Searching crystals of space group I4/mmm that contain oxygen for a target minimum direct gap

Among 8 crystals of space group I4/mmm that contain oxygen, one with a minimum direct gap of 1.41 eV (tolerance 0.10 eV) is sought. Each candidate is calculated in turn with AM05 in VASP 6.6.1.

Earlier calculations give the volume per atom of each candidate:

| candidate | volume per atom (Å³) |
|---|---|
| Ba2SnO4 | 16.3 |
| Ba2GeO4 | 14.7 |
| Sr2SiO4 | 12.0 |
| Ca2SiO4 | 10.6 |
| Ba2ZrO4 | 16.7 |
| Sr3Ti2O7 | 12.9 |
| Bi2SeO2 | 18.3 |
| BaO2 | 16.2 |

The choice is guided by earlier results for crystals of space group I4/mmm that contain oxygen: a larger volume per atom mostly means a smaller minimum direct gap. Start with Ca2SiO4: 5.12 eV. To come down, the search turns to a larger volume per atom: Bi2SeO2 (volume per atom 18.3 Å³) yields 1.44 eV. Bi2SeO2 meets the target with 1.44 eV, after two runs.